### Using the biaxial strain in the (0001) plane to bring the density of CdSnO3 (R32) to a chosen value

What we set out to find was the biaxial strain in the (0001) plane that brought the density of CdSnO3 (R32) to 6.69 g/cm³ within 0.02 g/cm³, using PBE+D3(BJ) calculations in SIESTA 5.4.2. Only the settings -3, -1.5, 0, +1.5 and +3 % are admissible for the calculations.

At -1.5 %, the starting point, the calculation gave 7.02 g/cm³. At this point the value was too high. We knew that stretching a crystal usually lowers its density, so we moved to +1.5 %, which gave 6.81 g/cm³. Joining the last two results with a straight line pointed to about +3.2 % for the target. The run at +3 %, the nearest available setting, gave 6.70 g/cm³. So we had hit the target within the tolerance and stopped.